The aim was to find which of 13 crystals that contain potassium had a mean nearest-neighbour distance of 2.1845 Å, within 0.0500 Å. The mean nearest-neighbour distance was calculated with PBE in Quantum ESPRESSO 7.5 for one candidate at a time. The mean atomic mass of each candidate was already known and is listed in the following table.

| candidate | structure | mean atomic mass (u) |
|---|---|---|
| KPS3 | C2/m | 33 |
| K2FeCuH6 | P4/mmm | 20 |
| KMgF3 | cubic perovskite | 24 |
| K3Bi | Fm-3m | 82 |
| KLaTi2O6 | P4/mmm | 37 |
| KTlF3 | Fm-3m | 60 |
| K2AgBi | Cmcm | 99 |
| KLiO | half-Heusler | 21 |
| K2FeCuCl6 | P4/mmm | 41 |
| K5NaS3 | P-62m | 35 |
| KCaI3 | P4/mbm | 92 |
| KNbSO2 | P4mm | 39 |
| KYF4 | R-3m | 34 |

Earlier results for crystals that contain potassium showed that those with a higher mean atomic mass mostly had a larger mean nearest-neighbour distance, and this guided the choice of candidates.

The search began with KYF4, which gave a mean nearest-neighbour distance of 2.3174 Å. The value lay above the target, so the search moved to a lower mean atomic mass. For KMgF3, with 24 u, the calculation gave 2.1929 Å. The value agreed with the target of 2.1845 Å, so this crystal was taken as the one sought.